**Finding the share of Se replaced by Te that gives TiSeS (P3m1) a wanted lattice parameter c**

Question: at what share of Se replaced by Te is the lattice parameter c of TiSeS (P3m1) equal to 5.731 Å, within 0.020 Å? Method: PBE+D3(BJ) calculations with the unnamed code. Keep in mind that runs can be done at 0, 25, 50, 75 and 100 % and nowhere in between.

Start with 75 %: the result is 6.074 Å. We are too high, and a single run says nothing about the direction. So we also run at 25 %, which gives 5.895 Å.

The result moved toward the target but did not reach it. Going further, to 0 %, gives 5.745 Å. This meets the target within the tolerance, and the search ends.

The runs described above appear below in the same order as they were made.

```json
[
  {"share replaced (%)": 75, "c (Å)": 6.074},
  {"share replaced (%)": 25, "c (Å)": 5.895},
  {"share replaced (%)": 0, "c (Å)": 5.745}
]
```